## How the biaxial strain in the (001) plane was adjusted to set the mean nearest-neighbour distance of SrSnO3 (I4/mcm)

The task was to find the biaxial strain in the (001) plane that brought the mean nearest-neighbour distance of SrSnO3 (I4/mcm) to 2.1677 Å, within 0.0020 Å. Each run was a PBEsol calculation done in VASP 6.6.1. We restricted ourselves to -3, -1.5, 0, +1.5 and +3 %, because no calculations could be carried out at any other setting.

Our first run was at 0 %. It gave 2.1621 Å.

At this point the value was too low. We knew that stretching a crystal usually moves its atoms apart, so we chose +1.5 % as the next setting, on the side that this pointed to. It gave 2.1690 Å.

Since this was close enough to the target of 2.1677 Å, no further runs were needed.